Here the task was to find, among 11 films with (100) faces, a crystal with a work function of 4.202 eV (tolerance 0.050 eV). We worked through them one by one with LDA calculations in SIESTA 5.4.2.

Earlier calculations had already given us the mean nearest-neighbour distance of all the candidates. They are listed here.

\begin{tabular}{lrrr}
\hline
candidate & crystal structure & film & mean nearest-neighbour distance (Å) \\
\hline
Co2PdRe3B3(100) & – & 8 Å, Pd at the surface & 2.13 \\
Co2PtRe3B3(100) & – & 8 Å, Pt at the surface & 2.14 \\
NiIrSi2(100) & Pmn2\_1 & 5.2 Å & 2.28 \\
BaNiAgP2(100) & I-4m2 & 4.1 Å & 2.40 \\
FeNi(100) & Pmmn & 7.5 Å & 2.36 \\
TiGaSb(100) & Fdd2 & 7.9 Å & 2.65 \\
BaNiS2(100) & P4/nmm & 10.8 Å & 2.43 \\
NiPdSi2(100) & P2\_1 & 4.5 Å & 2.36 \\
InNiAg(100) & I4mm & 7.9 Å & 2.57 \\
PdBiSb(100) & P-1 & 8.0 Å & 2.70 \\
HfFe2Ni2W(100) & – & 8 Å, Fe at the surface & 2.47 \\
\hline
\end{tabular}

We relied on a trend from earlier results for films with (100) faces: a larger mean nearest-neighbour distance mostly came with a smaller work function. The search began with Co2PtRe3B3(100), at 5.562 eV. Since the result was above the target, we moved to a larger mean nearest-neighbour distance and took InNiAg(100) (2.57 Å), which gave 4.252 eV. That result met the target, and we were done after two runs.